Among 15 crystals that contain magnesium, we look for one with a band gap within 0.10 eV of 5.01 eV. Calculations with GLLB-SC in GPAW are run for one candidate at a time. The structures used here come from an earlier relaxation with PBEsol. Below, each candidate is listed with its mean atomic mass, which is known beforehand.

```
candidate     structure  mean atomic mass (u)
MgZnCd2Te2S2         P1                    79
MgGa2O4            Imma                    33
Mg2ZnCdS4            Pm                    44
MgGeN2             R-3m                    31
Mg3Sb2             C2/m                    63
MgZn2O3            Immm                    34
Mg4CdTe5            R3m                    85
MgZnCd2Te3S          P1                    91
Mg6ZnCdO8        P4/mmm                    28
MgCd2S3            P3m1                    58
Mg2ZnS3           P-3m1                    35
MgGeAs2           I-42d                    62
MgBeSe2            P3m1                    48
CaMg2Bi2          P-3m1                   101
Mg2SiGeN4          P2_1                    26
```

In crystals that contain magnesium, as earlier results show, the band gap is mostly smaller where the mean atomic mass is higher. This points to which candidate to take.

The first candidate is MgBeSe2, with a band gap of 4.60 eV.

The value falls short of the target, which points to a crystal with a lower mean atomic mass. Mg2ZnCdS4 has 44 u, and its calculation gives 3.79 eV.

Contrary to expectation, the result for Mg2ZnCdS4 lies further from the target. The mean atomic mass is only a rough guide, and we continue. To bring the value up, we pick a crystal whose mean atomic mass is lower: Mg2SiGeN4, at 26 u. The result is 5.75 eV.

A linear estimate based on the last two results points to a mean atomic mass of about 33 u. We take MgGa2O4, whose mean atomic mass of 33 u is closest among those left, and get 5.04 eV.

This is the crystal we were looking for, so the search ends here.